## Finding a chosen band gap in one of the crystals that contain nitrogen

Candidates: 11 crystals that contain nitrogen. Wanted: a band gap of 0.49 eV, tolerance 0.10 eV. The band gap is computed candidate by candidate with WC in SIESTA. Before these calculations, the geometries were relaxed with PBEsol.

Known mean atomic mass of each candidate:

| candidate | mean atomic mass (u) |
|---|---|
| La4B2N5 (C2/m) | 59 |
| InBAsN (R3m) | 54 |
| Ru2N (R-3m) | 72 |
| ScAlInN3 (P3m1) | 38 |
| ScIn3N4 (Pm-3m) | 56 |
| Ta5W5N12 (P321) | 91 |
| Ti4CN3 (P4/mmm) | 31 |
| YScAlN3 (Imm2) | 34 |
| Si2N2O (Cmc2_1) | 20 |
| YSc2AlN4 (Pmmm) | 33 |
| Al2GaN3 (P3m1) | 28 |

Among crystals that contain nitrogen, a higher mean atomic mass mostly goes with a smaller band gap. This is known from earlier results. The search uses it to pick candidates. First: Ru2N. Result: 0.00 eV. The result is below the target. ScIn3N4 has a lower mean atomic mass (56 u) and is tried next. It gives 0.21 eV. Linear estimate: mean atomic mass about 35 u. Closest left: YScAlN3, at 34 u. Value: 0.44 eV. The target was 0.49 eV. This crystal meets it. No further candidates are needed.